**Pressure needed for a given mean nearest-neighbour distance in TiSiO4 (P2/c)**

At which pressure does TiSiO4 (P2/c) reach a mean nearest-neighbour distance of 1.803 Å, within 0.002 Å? Runs with SevenNet-l3i5 in SevenNet answer this. Runs are possible only at 0, 4, 8 and 16 GPa.

Run 1: 0 GPa, result 1.814 Å. Current result: too high. Because pressure usually brings the atoms closer together, 8 GPa is the setting to try next. The run gives 1.795 Å. Drawing a line through the last two results gives about 4.6 GPa. At 4 GPa the result is 1.804 Å. Close enough to the target of 1.803 Å. Search finished.